Finding the biaxial strain in the (001) plane that gives Ge3SnO8 (C2/m) the mean nearest-neighbour distance we want

You wanted to know at which biaxial strain in the (001) plane Ge3SnO8 (C2/m) has a mean nearest-neighbour distance of 1.9295 Å, to within 0.0010 Å. I ran PBE in VASP at several settings to find out. The setup allows runs at -1, -0.5, 0, +0.5 and +1 %, but not at any other setting.

The run at −0.5 % came first, with 1.9186 Å. With the current value too low, and given that stretching a crystal usually moves its atoms apart, the sensible next step was 0 %. It produced 1.9237 Å. From a linear estimate through the last two runs, the target should be at about +0.57 %. At +0.5 %, the nearest available setting, the result was 1.9289 Å. That was close enough, so the search ended after three runs.